## NiSb (NiAs type): control of the c-axis Drude plasma energy by variation of the pressure

For NiSb (NiAs type), the pressure is sought at which a c-axis Drude plasma energy of 6.295 eV is obtained, with a tolerance of 0.020 eV. All runs were carried out with PBEsol in Quantum ESPRESSO 7.5. The settings accessible to the calculations are restricted to 0, 5, 10, 15 and 20 GPa.

Starting at 0 GPa, the calculation yields 5.986 eV. A value that was too low was obtained at the extreme setting used first, so that only one side of the range was left to be searched. The calculation with 10 GPa gave 6.202 eV. A straight line through the last two results reaches the target at about 14.3 GPa. The nearest available setting, 15 GPa, gives 6.286 eV. The target value, 6.295 eV, is thus reached within the tolerance, and the search was stopped.